Find the strain along [1-100] under uniaxial stress for which the transverse strain of Ga4SeS3 (P3m1) equals 0.6 %, within 0.1 %. The calculations use PBE+D3(BJ) and run in GPAW. Calculations are available only at -2.4, -1.2, +1.2 and +2.4 %.

First, a run at +2.4 %. This gives -0.5 %. We have a value that is too low. It is known that a crystal that is stretched in one direction usually shrinks across it. This points to +1.2 % as the next setting. That run gives -0.3 %. This is closer, but the target is not yet reached. We go further, to -1.2 %. There we get 0.3 %. A straight line through the last two runs reaches the target at about -2.4 %. The nearest setting available is -2.4 %. It gives 0.6 %. This is within the tolerance, so the search ends.